There are 12 crystals that contain cadmium to choose from. We want one with a minimum direct gap of 3.3 eV, give or take 0.2 eV. Each candidate is calculated in turn with G0W0@PBE in VASP 6.6.1. The crystal structures were relaxed beforehand with a different method, PBE. For each candidate, the table shows its known mean atomic mass.

| candidate | structure | mean atomic mass (u) |
|---|---|---|
| LiCdPO4 | I-4 | 30.62 |
| MgCd2Te2Se | P3m1 | 97.22 |
| Sr3CdF8 | Pm-3m | 43.94 |
| CdHOF | P6_3mc | 37.10 |
| ZnCdSn2O6 | R3 | 51.12 |
| Cd2SiO4 | I4/mmm | 45.27 |
| MgZn2CdO4 | P3m1 | 41.43 |
| Cd2SeS | P-4m2 | 83.96 |
| CdF2 | fluorite | 50.14 |
| Cd2SeS | P3m1 | 83.96 |
| ZnCdTeSe | P3m1 | 96.09 |
| Zn3CdO4 | Cm | 46.57 |

Earlier results give a useful hint, at least for crystals that contain cadmium. The mean atomic masses and minimum direct gaps mostly move in opposite directions. So a candidate with a higher mean atomic mass likely has a smaller minimum direct gap. We start with MgZn2CdO4. The result is 1.2 eV. That falls short. Next is LiCdPO4, whose mean atomic mass is lower at 30.62 u. The calculation yields 6.2 eV. Fitting a straight line to the last two results gives a mean atomic mass of about 36.89 u. So CdHOF is next, at 37.10 u. Its result is 4.2 eV. The search has not found the crystal it was after. Its mean atomic mass should be between 37.10 u and 41.43 u, judging by the results so far and by the rule that steered the search. None of the candidates not yet tried lies there. The nearest result was for CdHOF, at 4.2 eV.